At what biaxial strain in the (0001) plane does the density of GaInP2 (P3m1) reach 4.17 g/cm³, within 0.02 g/cm³? Calculations with PET-OMat-S+D3(BJ) in UPET 0.3.1 answer this question. The settings open to calculation are 0, +1.5, +3 and +4.5 %.

At 0 %, the calculation yields 4.48 g/cm³. At this stage the value is too high. Because stretching a crystal usually lowers its density, the search moves to +1.5 %. The result is 4.38 g/cm³.

A linear estimate from the last two runs puts the target near +4.6 %. We run at +4.5 %, the closest available setting, and obtain 4.18 g/cm³. This value is close enough to the target of 4.17 g/cm³. No further run is needed.